Finding the strain along [111] under uniaxial stress that gives GaIn3P4 (P-43m) a chosen volume per atom

The question here is which strain along [111] under uniaxial stress sets the volume per atom of GaIn3P4 (P-43m) to 23.85 Å³, within 0.02 Å³, and we answer it with PBEsol calculations in VASP. Only the settings -3, -2, -1 and 0 % are open to calculation.

We start at 0 % and obtain 23.97 Å³.

The value so far is too high. Since stretching a crystal usually gives it more volume, the next run moves to -2 %, which gives 23.71 Å³.

A linear estimate from the last two runs places the target near -0.9 %. We run at -1 %, the closest setting available, and obtain 23.84 Å³.

This is close enough to the target of 23.85 Å³, which ends the search after three runs.